Task: find the biaxial strain in the (0001) plane at which the band gap of SnS2 (CdI2 type) reaches 1.376 eV, within 0.020 eV. Each trial is an r2SCAN+D3(BJ) calculation in GPAW 26.7.0. Runs can only be set up at the following settings: 0, +1, +2 and +3 %.

The first run, at +2 %, gives 1.506 eV. The value is too high. One run alone does not tell the direction, so we try +1 % next and get 1.632 eV. Next, a linear estimate from the last two runs gives about +3.0 %, so the run is made at +3 %. It gives 1.385 eV. This result lies within the tolerance, and the search ends here.